Calculations with PBE+D3(BJ) in VASP are used to identify which of 13 crystals of space group C2/m reaches an effective hole mass of 1.13 mₑ, within 0.05 mₑ, by taking the candidates one at a time.

Before the search begins, it helps to recall the minimum direct gap of each candidate, which earlier calculations have already provided. These values are given in the following table.

| candidate | minimum direct gap (eV) |
|---|---|
| GaIn2Se3 | 1.043 |
| W2Se3S | 1.277 |
| ZrHfN2Cl2 | 2.328 |
| Hg6Si2O7 | 1.560 |
| B2PN | 1.044 |
| PSeS | 0.601 |
| HfSnSe4 | 0.726 |
| InBr3 | 2.497 |
| HfPt2S6 | 1.065 |
| Ga3Te2Se | 0.767 |
| CaMg2Cl6 | 5.103 |
| ZrHfS4 | 0.729 |
| GaAgCl4 | 2.021 |

Among crystals of space group C2/m, a larger minimum direct gap has mostly gone together with a larger effective hole mass in earlier results, and the search uses this to decide which candidate to try.

For the first candidate, GaIn2Se3, the effective hole mass is found to be 0.25 mₑ.

The result falls short of the target. We therefore choose InBr3, with its larger minimum direct gap of 2.497 eV, and the calculation gives 1.60 mₑ.

From the last two points, a straight line reaches the target at a minimum direct gap of about 1.991 eV. We therefore calculate GaAgCl4, whose minimum direct gap of 2.021 eV is closest, and obtain 1.50 mₑ.

Because the last value is too high, the next candidate should have a smaller minimum direct gap. HfPt2S6, at 1.065 eV, is chosen and yields 1.10 mₑ.

This is within the tolerance around the target of 1.13 mₑ, so the crystal sought has been found.